**A search over germanium-doped crystals for a chosen substitution energy**

In this exercise we look among 11 germanium-doped crystals for one with a substitution energy of 0.640 eV, within 0.090 eV. The substitution energy is calculated for one candidate at a time with PBEsol in the unnamed plane-wave code.

The following table shows the distance to the site's neighbours for each candidate, as obtained in earlier calculations.

```
candidate,crystal structure,defect,mean distance to neighbours (Å)
SiS2,I-42d,"Ge-doped, cell of 48 atoms",2.233
CdSiP2,I-42d,"Ge-doped, cell of 40 atoms",2.562
CaFeP2O7,P-1,"Ge-doped, cell of 44 atoms",1.755
Al2CuO4,spinel,"Ge-doped, cell of 28 atoms",1.913
LaRhSi,P2_13,"Ge-doped, cell of 24 atoms",2.386
PdPtSi2,P2_1/m,"Ge-doped, −3% biaxial strain in the (010) plane, cell of 32 atoms",2.626
La2AuPt3Si4,C2,"Ge-doped, cell of 30 atoms",2.503
ZrSiO4,I4_1/amd,"Ge-doped, cell of 36 atoms",1.734
NbAlRu2,Heusler,"Ge-doped, cell of 32 atoms",2.652
AlGa5As3P3,Cm,"Ge-doped, cell of 36 atoms",2.401
Ga2In5As5P2,R3m,"Ge-doped, cell of 42 atoms",2.536
```

Earlier results for germanium-doped crystals show that those with a larger distance to the site's neighbours mostly have a lower substitution energy, and we use this to guide the choice of candidates.

The first candidate is Ge-doped CaFeP2O7, and the calculation gives 2.294 eV.

Since we are above the target, the next candidate should have a larger distance to the site's neighbours. We choose Ge-doped SiS2, whose distance to the site's neighbours is 2.233 Å, and get 0.965 eV.

A straight line through the last two results puts the target at a distance to the site's neighbours of about 2.350 Å. Nearest remaining: Ge-doped LaRhSi (2.386 Å), which gives 0.292 eV.

After three runs, the search ends without a match. Judging by the results so far and the rule that guided the search, the crystal we want should have a distance to the site's neighbours between 2.233 Å and 2.386 Å, yet none of the untried candidates falls in that range. The closest result was that of Ge-doped SiS2, at 0.965 eV.